For KTaO3 (cubic perovskite), the biaxial strain in the (110) plane is varied until the calculated mean nearest-neighbour distance equals 2.168 Å within 0.001 Å. All runs use r2SCAN in VASP. Calculations are available only at the following settings: -2, -1, 0, +1 and +2 %.

The starting point is -2 %. The result there is 2.134 Å. The value so far is too low. Since stretching a crystal usually moves its atoms apart, the next run uses -1 %, which gives 2.149 Å. A straight line through the last two runs reaches the target at about +0.3 %. The nearest available setting is 0 %, which gives 2.163 Å. The change was in the correct direction but insufficient, so the search continues further to +1 %, where the value is 2.166 Å. The linear estimate based on the last two runs is approximately +1.7 %. The closest setting that can be used is +2 %, and it yields 2.169 Å. The result is close enough to the target, and the search stops after five runs.